## Required biaxial strain in the (11-20) plane for a given mean nearest-neighbour distance of Al2CS (P3m1)

I want to know at what biaxial strain in the (11-20) plane the mean nearest-neighbour distance of Al2CS (P3m1) comes to 2.027 Å, within 0.001 Å, and I determine this from PBEsol calculations run in GPAW 26.7.0. My runs are limited to -2.4, -1.6, -0.8 and 0 %.

At -0.8 % the result is 2.029 Å.
Status: the value is too high. From physics, stretching a crystal usually moves its atoms apart. I therefore ran -1.6 % next, which returned 2.023 Å.
No setting meets the target. The target of 2.027 Å lies between the results for -1.6 % and -0.8 %, which are neighbours, but neither is within tolerance. The closest is -0.8 % with 2.029 Å. A straight line between the two results reaches 2.027 Å at about -1.07 %.